Search over pressure for a target lattice parameter a of AlGa5As4P2 (R3)

Calculations with GFN1-xTB in tblite 0.8.0 were used to find the pressure giving AlGa5As4P2 (R3) a lattice parameter a of 6.823 Å, within 0.009 Å. No runs were possible between or beyond the listed settings, which were 0, 2, 4 and 6 GPa.

At 0 GPa, the first run gave 6.952 Å. The next setting, 4 GPa, was chosen on the side indicated by the fact that pressure usually shortens the lattice parameters, as the value so far was too high. It gave 6.819 Å. The value lay within the tolerance, which ended the search. Interpolation between the runs put the exact value of 6.823 Å at about 3.88 GPa.